Dependence of the lattice parameter c of LaFeAsO (P4/nmm) on the pressure

For LaFeAsO (P4/nmm), the pressure is varied until the calculated lattice parameter c equals 8.0717 Å within 0.0400 Å. All runs use PBEsol in VASP. Calculations are available only at the settings 0, 5, 10 and 20 GPa.

At 0 GPa, the first calculation yields 8.4673 Å.

At this stage the value was too high. It is known that pressure usually shortens the lattice parameters. The search therefore turned to 10 GPa, and the result was 8.0448 Å. Since this value is within the tolerance of the target value, no further runs are needed.